We search for the share of In replaced by Sc at which the mean nearest-neighbour distance of GaIn3O6 (R3) equals 2.0168 Å within 0.0020 Å, using PBEsol in ABINIT. Runs can only be done at 0, 33.3, 66.7 and 100 %. Nothing in between is available.

The search begins at 100 %, with a result of 2.0044 Å. Run 1 was at an end of the available range. The value was too low. The search continues on the one remaining side. Setting 33.3 % gives 2.0289 Å. From a linear estimate through the last two points, the target lies near 66 %. The closest available setting, 66.7 %, yields 2.0180 Å. This meets the tolerance, which ends the search after three runs.